Which of 15 crystals that contain nitrogen has a minimum direct gap of 5.688 eV, within 0.200 eV? The minimum direct gap is calculated for one candidate at a time, with MS2 in VASP 6.6.1. Before these calculations, all structures were relaxed with PBEsol. The known values of the mean atomic mass for all candidates are as follows.

| candidate | structure | mean atomic mass (u) |
|---|---|---|
| LaY2N3 | P-3m1 | 59.79 |
| YAl3N4 | Pmmm | 28.23 |
| MgGeN2 | Pna2_1 | 31.24 |
| BaSiN2 | Cmce | 48.36 |
| Ca2MgHgI2N2 | Cmm2 | 73.36 |
| MgSiN2 | R-3m | 20.10 |
| AlGa4BN6 | P3m1 | 33.39 |
| Zn2NCl | P3m1 | 45.05 |
| BN | zinc blende | 12.41 |
| Sc2AlIn2N5 | Cm | 41.66 |
| Sc4InN5 | I4/m | 36.47 |
| Al2GaInN4 | R3m | 36.82 |
| Mg4SbNCl2 | I-4m2 | 37.99 |
| Si2GeN4 | Pm | 26.40 |
| Mg4SbI2N | I-4m2 | 60.85 |

Among crystals that contain nitrogen, a higher mean atomic mass mostly goes with a smaller minimum direct gap, according to earlier results. The search uses this to choose the next candidate.

1. The search begins with AlGa4BN6. Its minimum direct gap is 2.555 eV.
2. Too low. A lower mean atomic mass should help, so BN (12.41 u) comes next and yields 9.780 eV.
3. Next comes Si2GeN4, whose mean atomic mass of 26.40 u is closest to the linear estimate of 24.29 u. Its result is 4.040 eV.
4. A linear estimate from the last two results places the target near a mean atomic mass of 22.38 u. The closest remaining candidate is MgSiN2 (20.10 u), which yields 5.776 eV.

With this result, the search has found its crystal after four runs.